### Search among crystals of space group Pnma for a given minimum direct gap

Goal: among 10 crystals of space group Pnma, find one with a minimum direct gap of 5.044 eV within 0.200 eV. The minimum direct gap is computed with PBE+D3(BJ) in GPAW for one candidate after another. Earlier calculations give the formation energy for each candidate, as follows.

| candidate | formation energy (eV/atom) |
|---|---|
| SbSeI | -0.484 |
| CuSbS2 | -0.342 |
| CuPS2 | -0.191 |
| SbSBr | -0.635 |
| P2Se3 | 0.018 |
| CuBiS2 | -0.372 |
| BiSBr | -0.747 |
| BiSCl | -0.804 |
| AsPO4 | -1.695 |
| BaCl2 | -2.755 |

Earlier results for crystals of space group Pnma show that those with a higher formation energy mostly have a smaller minimum direct gap. This relation guides the choice among the candidates.

The first candidate is CuSbS2, with a minimum direct gap of 0.992 eV.

The value lies below the target, which points to a lower formation energy. The next candidate is BaCl2, with -2.755 eV/atom, and it yields 5.042 eV.

The result meets the target value 5.044 eV, so this is the crystal I was looking for.